At which strain along [100] under uniaxial stress does the volume per atom of Ge3C (P-4m2) come to 18.127 Å³, within 0.020 Å³? We answered this with GFN1-xTB calculations in tblite. Only -2, -1, 0, +1 and +2 % are available as settings for the runs.

At 0 %, the result is 18.280 Å³. It is known that stretching a crystal usually gives it more volume. The result so far was too high, so the next setting was -1 %. This gave 18.196 Å³. From a straight line through the last two results, the target lies at about -1.8 %. At -2 %, the closest setting, the value is 18.114 Å³. The search stops here, since the result matches 18.127 Å³ within the tolerance.

The table below lists all runs in the order in which they were made.

\begin{tabular}{lr}
\hline
strain (\%) & volume per atom (Å³) \\
\hline
0 & 18.280 \\
-1 & 18.196 \\
-2 & 18.114 \\
\hline
\end{tabular}